Here we have 10 crystals that contain nitrogen, and we look for one with a volume per atom of 14.673 Å³, within 0.200 Å³. The volume per atom is calculated for one candidate at a time with HSE06+D3 in VASP. We already have the mean atomic mass for all candidates, as listed here:

```
candidate             mean atomic mass (u)
H4CN2O (P-42_1m)                       7.5
TeH4CN2 (Pnma)                        21.5
HC4IN (P-1)                           27.1
TeH5C5N3 (P-1)                        16.8
H4SeCN2 (P-42_1m)                     15.4
HgH14C14N2Cl2O (P-1)                  14.6
CuC2N3 (Cmcm)                         21.6
H2C9S2I2N2 (P-1)                      26.8
H4C8N (P-1)                            8.8
AsPN2F4 (Cm)                          26.2
```

We can use a trend seen in earlier results for crystals that contain nitrogen. Those with a higher mean atomic mass mostly have a larger volume per atom, which tells us where to look.

Our first candidate, HC4IN, gives 15.880 Å³. The value is above the target. We move to a lower mean atomic mass and pick CuC2N3, with 21.6 u, which gives 14.776 Å³. That is the crystal we wanted. The search ends here.